Using GPAW with HSE06@PBE, we search for the biaxial strain in the (010) plane that gives Na6LiAgS4 (C2/m) a band gap of 3.459 eV, accepting any result within 0.003 eV of this value. The structures used here were not relaxed in the present calculations but had previously been relaxed with PBEsol. The setup permits computations at -2, -1, 0, +1 and +2 %, and no further settings are included in the series.

We begin at 0 %, where the calculation yields 3.445 eV. The result lies below the target. One run alone does not reveal the direction in which to move, so we try -2 % next and obtain 3.466 eV. Drawing a straight line through the two most recent results, we estimate that the target is reached near -1.3 %. We therefore run at -1 %, the closest available setting, and obtain 3.458 eV. This lies within the tolerance around the target of 3.459 eV, so the search ends here after three runs.